Picking out a crystal of wanted transverse speed of sound from crystals of space group Pm-3m

The goal is a transverse speed of sound of 4.9 km/s, within 0.1 km/s, among 10 crystals of space group Pm-3m. Each candidate is calculated in turn, using PBEsol in ABINIT. The table below lists the volume per atom for each candidate, as known from earlier calculations.

```
candidate,volume per atom (Å³)
Ba3MgO,33.61
Li4I3Cl,23.80
Ag4I3Br,26.02
Hf4O,17.61
Li3AuO,11.90
Na3AuO,18.78
Ti4C3N,9.73
LuTi3N4,10.15
Rb3AuO,32.75
Lu3TiN4,11.98
```

Among crystals of space group Pm-3m, a larger volume per atom has mostly gone with a lower transverse speed of sound in earlier results, and the search uses this as a guide. A first run on Ti4C3N yields 6.4 km/s. Above target, so we choose a larger volume per atom. Na3AuO (18.78 Å³) gives 2.1 km/s. A linear estimate based on the last two results gives a volume per atom of about 12.89 Å³. Of the remaining crystals, Lu3TiN4 is closest at 11.98 Å³, and its result is 3.9 km/s. Too low. Moving to a smaller volume per atom, we try LuTi3N4 (10.15 Å³) and get 4.9 km/s. The search is therefore over: this crystal meets 4.9 km/s.